Searching among crystals that contain nitrogen for a target band gap

Among 10 crystals that contain nitrogen, we search for one with a band gap of 1.23 eV within 0.08 eV, calculating each candidate separately with HSE06 in the unnamed plane-wave code. Before these calculations, the structures were relaxed with a different method, PBE.

For every candidate, the mean atomic mass is known beforehand, as shown below.

| candidate | mean atomic mass (u) |
|---|---|
| YAl5N6 (C2/m) | 26 |
| Ag2HN (R3m) | 58 |
| Sc2GaN3 (Immm) | 34 |
| Y2ScAlN4 (R-3m) | 38 |
| GaInAs2N4 (P3m1) | 49 |
| Mg4Si3SnN8 (R3m) | 26 |
| Sc3Al2N5 (C2/m) | 26 |
| InN (WC type) | 64 |
| CaAg2IN (P4/mmm) | 79 |
| ZrTi3CrN5 (I4mm) | 36 |

The next candidate was chosen using a trend from earlier results for crystals that contain nitrogen: a higher mean atomic mass mostly goes with a smaller band gap.

Starting with Ag2HN, the calculated band gap is 0.00 eV. The value lies below the target. The next candidate, Y2ScAlN4, has a lower mean atomic mass of 38 u and gives 1.28 eV. This is within the tolerance, and the search ended after two runs with this crystal.